### Setting the band gap of Ba2TiPbO6 (P4/mmm) by varying the pressure

At which pressure does the band gap of Ba2TiPbO6 (P4/mmm) reach 0.26 eV, within 0.02 eV? Calculations with PBE in Quantum ESPRESSO 7.5 answer this. Runs can only be done at 0, 5, 7.5 and 10 GPa. Nothing in between is available.

We start at 0 GPa and obtain 0.00 eV.

Run 1 was at an end of the available range. The value was too low. The search continues on the one remaining side. Setting 7.5 GPa gives 0.27 eV. This lies within the tolerance, and the search ends.